At what biaxial strain in the (0001) plane does the strain normal to the plane of WMoSiC (P3m1) reach -1.36 % within 0.10 %? Runs with PBEsol in Quantum ESPRESSO 7.5 settle this. Calculations are available only at -2, -1, +1 and +2 %, so the answer must be chosen from these settings.

In the first run, at -2 %, the value obtained is 1.47 %. Because a crystal that is stretched in a plane usually gets thinner across it, a value that is too high calls for a move to -1 %. That setting gives 0.68 %.

A linear estimate places the target at about +1.6 %. At +2 %, the nearest available setting, the result is -1.33 %. The target of -1.36 % is thereby reached within the tolerance, after three runs in total.

The table that follows gives each run in turn, from first to last.

| strain (%) | normal strain (%) |
|---|---|
| -2 | 1.47 |
| -1 | 0.68 |
| 2 | -1.33 |